**Identifying a crystal with a set electron affinity among films with (100) faces that contain oxygen**

Using GPAW with local orbitals with PBE, electron affinity is calculated candidate by candidate to find which of 11 films with (100) faces that contain oxygen reaches 3.633 eV within 0.090 eV.

Earlier calculations give the band gap of each candidate, as listed below.

| candidate | crystal structure | film | band gap (eV) |
|---|---|---|---|
| HfO2(100) | – | 10 Å, O at the surface | 4.08 |
| Hf2SO3(100) | – | 10 Å, S at the surface | 1.47 |
| Bi2SeO2(100) | I4/mmm | 7.9 Å | 1.41 |
| ZrSiO4(100) | I-4m2 | 7.5 Å | 3.00 |
| ZrO2(100) | P4_2/nmc | 5.4 Å | 2.46 |
| SiGeN2O(100) | P2_1 | 9.7 Å | 2.81 |
| SiO2(100) | rutile | 4.2 Å | 4.61 |
| Hf2SeO3(100) | – | 10 Å, Se at the surface | 0.29 |
| HfSnO4(100) | Cmmm | 10.3 Å | 0.93 |
| TiSiO4(100) | Pmn2_1 | 8.5 Å | 2.07 |
| TiO2(100) | C2/m | 11.7 Å | 2.68 |

The choice of candidates relies on a trend from earlier results for films with (100) faces that contain oxygen: a larger band gap mostly goes with a smaller electron affinity.

For TiO2(100), the first candidate, the calculated electron affinity is 4.832 eV. Next is HfO2(100), whose band gap of 4.08 eV is larger. Its result is 3.689 eV. The target is met by HfO2(100), with 3.689 eV, after two runs.